To find which of 9 crystals of space group P4/mmm has a volume per atom within 0.7 Å³ of 11.4 Å³, I calculated the candidates in turn with optB88-vdW, using CP2K. I already had the mean atomic mass for all of them:

```
candidate,mean atomic mass (u)
SnPbTeS,121.4
ZnRu2Ge,85.0
LaLuN2,85.5
Al5AgWMo,65.3
NbRh,97.9
AlAg,67.4
La2PTe,109.1
HfTiCN,63.1
WMoSe6,94.2
```

I chose with one rule in mind: for crystals of space group P4/mmm, earlier results show the mean atomic mass and the volume per atom mostly rise together, so a higher mean atomic mass points to a larger volume per atom.

The first candidate was WMoSe6. Its volume per atom is 30.5 Å³.

That was too high. I tried HfTiCN next, with a mean atomic mass of 63.1 u, which is lower, and found 11.0 Å³.

That makes this the crystal I was after, matching 11.4 Å³ closely enough.